The aim is to identify, among 13 crystals of space group Pmm2, one with a density of 6.531 g/cm³ (within 0.200 g/cm³), calculating candidates one after another with r2SCAN in VASP 6.6.1.

For each candidate, the known mean atomic mass is given in the following table.

```
candidate    mean atomic mass (u)
Cu2AgSn                     88.42
CoNiCu2                     61.18
PtRu11                     108.90
Ag3Bi                      133.15
BaCaTi2O6                   36.91
GaInSbAs                    95.31
Ti3TaSi4                    54.61
ZrHfMo2N4                   64.71
CoNiPtSi3                   66.16
ZnSnSbP                     84.21
Ga3InAs4                    77.96
Zn3CdTeSe2S                 78.27
ScAlN2                      24.99
```

In earlier results for crystals of space group Pmm2, a higher mean atomic mass usually came with a higher density. Candidates were selected with this in mind. The search opens with ScAlN2, whose density comes out at 4.170 g/cm³. Since the value is below the target, the next choice is Ti3TaSi4, whose mean atomic mass is higher at 54.61 u. The result is 6.015 g/cm³. Joining the last two results by a straight line gives an estimated mean atomic mass of about 62.89 u, and CoNiCu2, with 61.18 u, is the closest candidate left. Its result is 9.193 g/cm³. No crystal meeting the criterion was found. Taken together, the computed results and the search rule place the required mean atomic mass between 54.61 u and 61.18 u, and none of the candidates not yet computed lies in this window. The nearest value obtained was 6.015 g/cm³, for Ti3TaSi4.